Search over thickness of a film with (11-20) faces for a wanted ionisation energy in VAlC2 (R3m)

Runs with PBE in CP2K 2026.2 are to find the thickness of a film with (11-20) faces at which the ionisation energy of VAlC2 (R3m) is 4.524 eV, within 0.030 eV. Structures were relaxed beforehand with PBEsol. The settings are limited to 4.9, 6.5, 8.1 and 9.8 Å.

The first setting, 4.9 Å, gives 4.048 eV. With the first run at an end of the range and its value too low, only one direction is left. Running 6.5 Å gives 4.439 eV.

The last step helped but fell short, so 8.1 Å is next, giving 4.541 eV. This lies within tolerance. No further runs are needed.

The runs described above are listed below in the order they were made.

| thickness (Å) | ionisation energy (eV) |
|---|---|
| 4.9 | 4.048 |
| 6.5 | 4.439 |
| 8.1 | 4.541 |